Calculations with HSE06 in VASP were used to find which of 11 crystals of space group R3m has a band gap of 3.616 eV, within 0.040 eV. We calculated one candidate at a time. The geometries come from an earlier relaxation with PBE+D3(BJ).

The table below gives the known mean atomic mass for each candidate.

```
candidate	mean atomic mass (u)
Mg2AsBr	51
Bi2Te2Se	150
Mg2AsCl	40
ScBiTe2S	108
Bi4Te3S3	131
AlGaO3	29
Hg2AsI	151
Mg2AsI	63
Zn2PBr	60
Ga2TeSe	87
Sc2TeSe2	75
```

For crystals of space group R3m, earlier results indicate that the band gap is mostly smaller where the mean atomic mass is higher. The choice of candidates follows this trend. The first candidate was Zn2PBr, with a band gap of 0.808 eV. With the result below the target, we turned to AlGaO3, whose mean atomic mass of 29 u is lower. It yielded 3.600 eV. It is therefore the crystal that was looked for. The search required two runs.